Search over pressure for a set lattice parameter a of ZrHfTi2Si8 (Cm)

The question is which pressure brings the lattice parameter a of ZrHfTi2Si8 (Cm) to 7.174 Å, within 0.006 Å. Calculations with PBE in VASP 6.6.1 answer it. The available settings are 0, 2, 4, 6 and 8 GPa. No others can be run.

The first run, at 0 GPa, gives 7.235 Å.

The value so far is too high. It is known that pressure usually shortens the lattice parameters. This points to 2 GPa. The run there gave 7.205 Å.

The linear estimate from the last two runs is about 4.1 GPa. The closest setting on offer is 4 GPa. The result is 7.176 Å.

This is close enough to 7.174 Å. The search is complete.